Screening crystals that contain indium by band gap

To find a crystal with a band gap of 1.030 eV, within 0.100 eV, among 13 crystals that contain indium, we calculate the band gap of the candidates one by one, with G0W0@PBE in VASP 6.6.1. The crystal structures were relaxed beforehand with PBE. The mean atomic mass is already known for each candidate, as listed below.

```
candidate,structure,mean atomic mass (u)
AlIn3As2P2,Pm,72.90
InBN2,P-4m2,38.41
In2O3,R3m,55.53
Sc3InN4,Cmmm,38.21
Al2GaInP4,P-4m2,45.30
AlInN2O8,C2,24.82
GaIn2BN4,Pm,45.78
ScGaIn2O6,P-6m2,44.03
Al2GaInP4,R3m,45.30
Ga2InN3,P-3m1,49.38
Ga2InBN4,Pm,40.14
Al3InN4,P-43m,31.47
InAlSb2,R3m,96.33
```

Earlier results for crystals that contain indium show that those with a higher mean atomic mass mostly have a smaller band gap, and this guides the choice.

First we calculate Al2GaInP4 (R3m) and obtain 1.928 eV.

That is too high, so we turn to a crystal with a higher mean atomic mass: In2O3, whose mean atomic mass is 55.53 u. It gives 1.181 eV.

The result exceeds the target. Next comes AlIn3As2P2, with a higher mean atomic mass of 72.90 u, and it gives 0.978 eV.

The search is complete after three runs, since this crystal meets the requirement.